**Crystals that contain oxygen: which one has the wanted reflectance at 589 nm**

Among 8 crystals that contain oxygen, one with a reflectance at 589 nm of 37.18 % is sought, within 0.80 %. The candidates are calculated one by one with TPSS in VASP. Before these calculations, all structures had been relaxed with r2SCAN.

Previously calculated values of the band gap are shown below. Each row is one candidate.

| candidate | band gap (eV) |
|---|---|
| Ta2ZnO6 (P4_2/mnm) | 3.0 |
| WO2 (Pbca) | 0.0 |
| NbO2 (Pbca) | 0.0 |
| GeO2 (Pbca) | 2.3 |
| RuO2 (rutile) | 0.0 |
| VInO3 (R3c) | 0.0 |
| TiO2 (Pbca) | 2.4 |
| In2O3 (R-3c) | 1.3 |

Candidates are chosen with one trend in mind. In earlier results for crystals that contain oxygen, those with a larger band gap mostly show a lower reflectance at 589 nm.

1. The search starts with In2O3. The result is 16.61 %.
2. The value is too low. The next crystal, NbO2, has a smaller band gap of 0.0 eV. The result is 36.84 %.

The search is complete after two runs. This crystal meets the target.